# Selecting a crystal by minimum direct gap from among crystals that contain carbon

Target: a minimum direct gap of 6.07 eV, within 0.20 eV, among 11 crystals that contain carbon. Candidates are calculated sequentially with PBE in SIESTA 5.4.2. For all candidates, the mean atomic mass is available in advance:

```
candidate	mean atomic mass (u)
Ca2SiCO6 (R32)	22
Si3CO8 (C2/m)	19
CO2 (P3_221)	15
CO2 (rutile)	15
CO2 (P3_121)	15
CO2 (P4_12_12)	15
Al2CS (R3m)	25
Ti3SiC4 (P-43m)	27
NaZnCO3F (P-6m2)	24
TiSiC2 (R3m)	25
TiC (zinc blende)	30
```

For crystals that contain carbon, earlier calculations indicate that a smaller minimum direct gap mostly accompanies a higher mean atomic mass. The candidates are ranked accordingly.

The calculation for TiC, the first candidate, yields a minimum direct gap of 0.45 eV.

The last result is short of the target, so the search moves to CO2 (P3_221), which has a lower mean atomic mass (15 u). It returns 6.14 eV.

That matches the target within the tolerance, and the search stops.